Finding the strain along [11-20] under uniaxial stress at which NbSiC2 (P6_3mc) reaches a chosen mean nearest-neighbour distance

This part asks at which strain along [11-20] under uniaxial stress the mean nearest-neighbour distance of NbSiC2 (P6_3mc) comes to 1.9579 Å, with a tolerance of 0.0006 Å. To answer this, calculations were run with PBE in VASP. No settings other than -2.4, -1.6, -0.8 and 0 % can be used in the calculations.

The first run, at 0 %, gives 1.9664 Å. Because stretching a crystal usually moves its atoms apart, and the value at this point is too high, it makes sense to move to -0.8 %. This run gave 1.9623 Å. The last two results suggest, using a straight line, that the target lies at about -1.66 %. The run at -1.6 %, the nearest available setting, gives 1.9582 Å. This result is close enough to the target of 1.9579 Å, and the search stops after three runs.